Using r2SCAN in the unnamed plane-wave code, we search for the pressure that gives ScAlO3 (R-3c) a lattice parameter a of 5.0605 Å, within 0.0050 Å. The choice is limited to 0, 5, 10, 15 and 20 GPa, because runs were possible only at these settings.

At 0 GPa, the first calculation gives 5.1181 Å. Up to this point the value was too high. It is known that pressure usually shortens the lattice parameters, so the search moved to 10 GPa and obtained 5.0594 Å. The difference from the target is within the tolerance, and the search was complete after two runs. By interpolation between the runs, exactly 5.0605 Å corresponds to about 9.81 GPa.